The shear strain between [001] and [110] is sought at which the band gap of Ga3B2N5 (I-4m2) comes to 4.987 eV, to within 0.005 eV. Runs use PBE0 with VASP. The geometries were relaxed with r2SCAN prior to these calculations. The entries for this crystal cover 0, +1.5, +3 and +4.5 % and no other settings.

The first run, at 0 %, gives 5.031 eV.

Because the first run, at the end of the range, gave too high a value, all remaining candidates lie on one side. The next is +1.5 %, with a result of 5.019 eV.

A straight line through the last two runs reaches the target at about +5.5 %. The nearest available setting, +4.5 %, gives 4.929 eV.

Drawing a straight line through the last two runs puts the target near +2.6 %. The closest available setting is +3 %, which gives 4.985 eV.

The result meets the target of 4.987 eV within the tolerance. The search is complete.